The question is which of 14 crystals of four elements has a formation energy of -1.536 eV/atom, within 0.070 eV/atom. The formation energy is calculated for one candidate at a time with PBEsol in Quantum ESPRESSO 7.5. The candidates and their volumes per atom, as obtained in earlier calculations, are as follows:

| candidate | structure | volume per atom (Å³) |
|---|---|---|
| Ti4Al2PC | P-3m1 | 14.907 |
| ZnHg2PbTe4 | Pmm2 | 35.293 |
| InBAsN | R3m | 14.771 |
| Zn7CdTe2S6 | P3m1 | 21.931 |
| WMoSi3Ge | Cm | 13.680 |
| CaMg2BiAs | P3m1 | 26.093 |
| ZnCd2SeS2 | I-4m2 | 23.820 |
| HfTiCN | R3m | 10.751 |
| HfNb5C3N3 | Cm | 10.967 |
| Hg5PbSe3S3 | Cm | 28.097 |
| ZrHfCN | Pm | 12.043 |
| SrZr2PbO6 | Fm-3m | 14.147 |
| Sr2CrAuO4 | P4/mmm | 14.151 |
| NaAuRe2O8 | I-4 | 13.672 |

For crystals of four elements, earlier results show that the formation energy is mostly higher where the volume per atom is larger, so the search follows that trend.

The search begins with Ti4Al2PC, for which the formation energy is -0.713 eV/atom. Being too high, this calls for a candidate with a volume per atom that is smaller. HfTiCN, at 10.751 Å³, gives -1.470 eV/atom. That matches the target of -1.536 eV/atom, and the search ends after two runs.